The question is at which share of Si replaced by Ge the volume per atom of Si (Ia-3) reaches 20.4 Å³, within 0.1 Å³. Calculations with PET-OMAD-S in UPET 0.3.1 answer it. Only the settings 0, 37.5, 50, 87.5 and 100 % are available for runs.

The first setting is 100 %. It yields 20.9 Å³. Step one took the extreme setting. The value came out too high. This leaves settings on a single side. 50 % is chosen next. The result is 19.3 Å³. By a straight line through the last two points, the target lies near 84 %. 87.5 % is the nearest setting available. It yields 20.4 Å³. The target of 20.4 Å³ is met within the tolerance. The search stops here.